Among 13 films that contain oxygen, we searched for one with a work function of 3.84 eV, within 0.10 eV, calculating one candidate at a time with the unnamed plane-wave code at the r2SCAN level. Earlier calculations provide the mean nearest-neighbour distance for every candidate, as summarized below.

```
candidate,crystal structure,film,mean nearest-neighbour distance (Å)
YWO4(010),Cmmm,13.8 Å,2.00
TiWO4(100),Cmmm,13.3 Å,1.91
CaCu2O3(100),Pmmn,6.1 Å,1.91
Ti2O(10-11),CdI2 type,11.4 Å,2.09
Sr2FeCuSO3(100),P4/nmm,9.6 Å,2.15
BaSrCa2Sb2O(100),I4mm,7.2 Å,2.77
NbWO4(100),Cmmm,3.5 Å,1.94
ScWO4(010),Cmmm,10.4 Å,1.97
Ti2AlO5(001),Cmcm,14.5 Å,1.86
CsSeO4(001),I4_1/amd,7.3 Å,1.88
Nb4O5(001),P4_2/nmc,7.2 Å,2.05
Zr3O2(10-11),R-3c,6.9 Å,2.17
TaMoO4(100),Cmmm,10.4 Å,1.96
```

In earlier results for films that contain oxygen, crystals with a larger mean nearest-neighbour distance mostly had a smaller work function, which guides the selection here.

The search starts with Ti2O(10-11), which yields a work function of 3.48 eV. The value lies below the target, and the next candidate, YWO4(010), has a smaller mean nearest-neighbour distance of 2.00 Å. It yields 3.81 eV. Since this lies within the tolerance, this crystal is the one that was looked for, and two runs were needed in all.